The aim is to find the pressure at which the lattice parameter c of NiSi (Pnma) reaches 5.484 Å, within 0.004 Å. Calculations with PBEsol in VASP answer this. The search is restricted to 0, 1.5, 3, 4.5 and 6 GPa, since runs are possible at these settings alone.

The first run, at 0 GPa, gives 5.508 Å.

It is known that pressure usually shortens the lattice parameters. With the current value too high, this fixes the side on which the next setting lies. The run at 1.5 GPa gave 5.484 Å. This value is within the tolerance. The search ends after two runs.